**The biaxial strain in the (100) plane at which Hf2GeSnO8 (Immm) reaches the wanted volume per atom**

For Hf2GeSnO8 (Immm), we want a volume per atom of 11.55 Å³ (within 0.01 Å³) and ask which biaxial strain in the (100) plane gives it. Calculations with r2SCAN in the unnamed plane-wave code were used to find out. Only the settings -0.5, 0, +0.5 and +1 % were possible for the runs.

The first run, at 0 %, gives 11.64 Å³. So far the value is too high. We know that stretching a crystal usually gives it more volume, so the next step was -0.5 %, which gave 11.56 Å³. That is within the tolerance, so the search stops here.